The aim is the pressure at which Al2B2AsN3 (Pmm2) has an effective electron mass of 0.27 mₑ, within 0.01 mₑ. Runs with rVV10 in VASP are used to find it. Runs are available only at 0, 2, 4 and 6 GPa.

The first run, at 4 GPa, gives 0.25 mₑ. This is too low, and one run does not show which way to go. A second run at 2 GPa gives 0.31 mₑ. Settings 2 GPa and 4 GPa are neighbours, and the target of 0.27 mₑ lies between their results. Neither result falls within the tolerance. The closest is 4 GPa, with 0.25 mₑ. A linear interpolation between the two reaches the target at about 3.3 GPa.